The question is which of 15 films that contain strontium has a surface energy of 0.40 J/m², within 0.05 J/m². I calculated the surface energy for one candidate at a time, with PBE in Quantum ESPRESSO.

I looked up the mean nearest-neighbour distance for each candidate in earlier calculations. The table below lists them.

| candidate | crystal structure | film | mean nearest-neighbour distance (Å) |
|---|---|---|---|
| SrCO3(001) | Pnma | 17.0 Å | 1.55 |
| SrHfCO(11-20) | R3m | 5.2 Å | 2.23 |
| SrSi2(110) | I4_1/amd | 6.3 Å | 2.62 |
| Sr2CuBr2O2(100) | I4/mmm | 10.0 Å | 2.39 |
| Sr2CuO3(100) | Immm | 5.3 Å | 2.08 |
| SrCaCu2Sb2(11-20) | P-3m1 | 6.8 Å | 2.75 |
| SrCo2SeC(100) | I4mm | 7.2 Å | 2.14 |
| Sr2Pb3(100) | P4/mbm | 16.9 Å | 3.28 |
| Sr2AgAuBi2(11-20) | P-6m2 | 4.9 Å | 2.92 |
| Sr2HfO4(010) | Pbam | 5.2 Å | 2.16 |
| SrCa2F6(110) | Immm | 9.8 Å | 2.39 |
| SrZrAl2Ge2(010) | Imm2 | 6.4 Å | 2.66 |
| SrHfO3(100) | I4/mcm | 11.6 Å | 2.13 |
| Sr2CoReO6(100) | I4/m | 8.4 Å | 1.98 |
| Ba3SrBi2(100) | Immm | 10.6 Å | 3.56 |

Among films that contain strontium, a larger mean nearest-neighbour distance mostly goes with a lower surface energy. That is what earlier results show. It guided my choice here.

Sr2CuO3(100) came first. Its surface energy is 1.48 J/m².

The result is above the target. I moved to a crystal with a larger mean nearest-neighbour distance, Ba3SrBi2(100) with 3.56 Å. It comes out at 0.33 J/m².

The linear estimate from the last two results points to a mean nearest-neighbour distance near 3.47 Å. The closest remaining candidate is Sr2Pb3(100), with 3.28 Å. Its result is 0.48 J/m².

I stopped the search after three runs without a match. We were aiming for 0.40 J/m². The results and the search rule put the wanted mean nearest-neighbour distance between 3.28 Å and 3.56 Å. No candidate left untried has a mean nearest-neighbour distance in that window. The closest was Ba3SrBi2(100), with 0.33 J/m².